# Matching a wanted band gap on the k-point mesh among crystals of three elements

Here the question is which crystal among 10 crystals of three elements reaches a band gap on the k-point mesh of 0.76 eV, within 0.08 eV. We calculate the band gap on the k-point mesh candidate by candidate with PBE+U in VASP 6.6.1. Gaps under 0.1 eV are given as zero.

We can use the mean atomic mass, which is already known for all candidates, and which the table below lists.

<table>
<tr><th>candidate</th><th>mean atomic mass (u)</th></tr>
<tr><td>KV2F7 (Cmmm)</td><td>27</td></tr>
<tr><td>Gd2OsC4 (Ibam)</td><td>79</td></tr>
<tr><td>Na2V3O8 (P4bm)</td><td>25</td></tr>
<tr><td>V4CdO10 (C2/m)</td><td>32</td></tr>
<tr><td>MnSn2O5 (Cmcm)</td><td>47</td></tr>
<tr><td>MnReO4 (P2/c)</td><td>51</td></tr>
<tr><td>Li5CoF8 (R-3m)</td><td>18</td></tr>
<tr><td>Co3TeF12 (I4/mmm)</td><td>33</td></tr>
<tr><td>Sc2Cr2O7 (I4_1/amd)</td><td>28</td></tr>
<tr><td>Gd2Co15Ni2 (R-3m)</td><td>69</td></tr>
</table>

For crystals of three elements, earlier results suggest that a higher mean atomic mass mostly goes with a smaller band gap on the k-point mesh. This trend helps us decide which candidate to try next.

As a first candidate we take MnSn2O5, which gives 0.32 eV. That falls short of the target, so we move to Co3TeF12, which has a lower mean atomic mass of 33 u. The calculation gives 0.75 eV. The search among the crystals is complete, since this one meets the target of 0.76 eV.